The question is this. Which of 12 films that contain lead has an ionisation energy of 4.112 eV, within 0.100 eV? The ionisation energy is calculated for one candidate at a time, with PBE in VASP.

The mean nearest-neighbour distance of each candidate is known from earlier calculations. The values are listed below.

| candidate | crystal structure | film | mean nearest-neighbour distance (Å) |
|---|---|---|---|
| PbSb2O6(11-20) | P-31m | 10.8 Å | 2.034 |
| PbSbAsO6(11-20) | P312 | 10.4 Å | 1.928 |
| SnPbTeS(100) | Pmmn | 8.7 Å | 2.760 |
| PbS(001) | rock salt | 5.9 Å | 2.699 |
| SrPbTe2(11-20) | R-3m | 7.1 Å | 3.252 |
| Cs2PbCl6(111) | Fm-3m | 12.5 Å | 2.832 |
| PbTe(110) | rock salt | 9.3 Å | 3.079 |
| MgBe2Pb2S5(100) | C2/m | 12.9 Å | 2.291 |
| Si2Pb(11-20) | P3m1 | 4.2 Å | 2.495 |
| CdPbTeSe(11-20) | R3m | 6.5 Å | 2.781 |
| WPbO4(001) | I4_1/a | 9.2 Å | 1.937 |
| PbSe(001) | rock salt | 12.4 Å | 2.892 |

We draw on earlier results for films that contain lead. In these, a larger mean nearest-neighbour distance usually comes with a lower ionisation energy. The search is guided accordingly. The search starts with Si2Pb(11-20), which gives 4.885 eV. The value is too high. A larger mean nearest-neighbour distance is called for, so SnPbTeS(100) comes next (2.760 Å). The result is 4.149 eV. With this result the target is met. The search ends here.